Solving for the pressure at which YSc2TiO6 (R32) reaches a target mean nearest-neighbour distance

At which pressure does the mean nearest-neighbour distance of YSc2TiO6 (R32) come to 1.9744 Å, within 0.0020 Å? We answer this with SevenNet-l3i5+D3(BJ) calculations in SevenNet. We can run the calculation at 0, 5, 10 and 15 GPa, and at no other setting.

We start at 0 GPa. The result is 2.0104 Å. The value so far is too high. We know that pressure usually brings the atoms closer together. The next setting is therefore 10 GPa. It gives 1.9863 Å. Draw a straight line through the last two points. It meets the target near 14.9 GPa. At 15 GPa, the closest setting, we get 1.9753 Å. The target of 1.9744 Å is met within the tolerance. The search stops here.